For CdHg4Te5 (I-4m2), the biaxial strain in the (001) plane was sought at which the mean nearest-neighbour distance equalled 2.873 Å to within 0.001 Å. The mean nearest-neighbour distance was calculated with PET-OMat-S using UPET 0.3.1. Only the settings -3.6, -2.4, -1.2 and 0 % were accessible to the calculations.

Starting at 0 %, the calculation gave a value of 2.883 Å.

The current value was too high, and because stretching a crystal usually moves its atoms apart, the search turned to the side this implied. At −2.4 % the result was 2.866 Å.

Drawing a straight line through the two most recent results gave an estimate of about −1.4 %. At −1.2 %, the nearest setting available, the value was 2.873 Å.

This met the target of 2.873 Å within the tolerance, and no further runs were made.

The runs described above are listed below in the order in which they were made.

| strain (%) | mean nearest-neighbour distance (Å) |
|---|---|
| 0 | 2.883 |
| −2.4 | 2.866 |
| −1.2 | 2.873 |